# Matching a set formation energy among crystals that contain tantalum

Target: a formation energy of -0.88 eV/atom, within 0.03 eV/atom, among 10 crystals that contain tantalum. Calculations run one candidate at a time, with r2SCAN in VASP 6.6.1. From earlier calculations, mean nearest-neighbour distance for each candidate is as follows.

<table>
<tr><th>candidate</th><th>structure</th><th>mean nearest-neighbour distance (Å)</th></tr>
<tr><td>ZrTaMo2Si4</td><td>Pmm2</td><td>2.5413</td></tr>
<tr><td>Ta2NbC3</td><td>P-3m1</td><td>2.2295</td></tr>
<tr><td>Ta3VS10</td><td>Amm2</td><td>2.2333</td></tr>
<tr><td>TaNb5N6</td><td>Amm2</td><td>2.2245</td></tr>
<tr><td>TaNbCo6</td><td>P-6m2</td><td>2.4568</td></tr>
<tr><td>TaWMo2N4</td><td>Pmm2</td><td>2.1714</td></tr>
<tr><td>TaW</td><td>Ama2</td><td>2.6538</td></tr>
<tr><td>HfTaNbC3</td><td>Imm2</td><td>2.2491</td></tr>
<tr><td>Ta2WN3</td><td>P-6</td><td>2.0723</td></tr>
<tr><td>Ti2TaNbCu2Ru2</td><td>Pmmm</td><td>2.6734</td></tr>
</table>

For crystals that contain tantalum, earlier calculations found a higher formation energy mostly where the mean nearest-neighbour distance is larger. The next candidate is picked on that basis.

1. Ta2NbC3 is calculated first and gives -0.72 eV/atom.
2. Since the value is too high, TaWMo2N4 is tried next for its smaller mean nearest-neighbour distance of 2.1714 Å. It gives -0.61 eV/atom.
3. For TaWMo2N4 the value moved away from the target, against the rule of thumb. The mean nearest-neighbour distance alone does not decide, and the search continues. Since the value is too high, Ta2WN3 is tried next for its smaller mean nearest-neighbour distance of 2.0723 Å. It gives -0.90 eV/atom.

That matches the target of -0.88 eV/atom within the tolerance. Search done after three runs.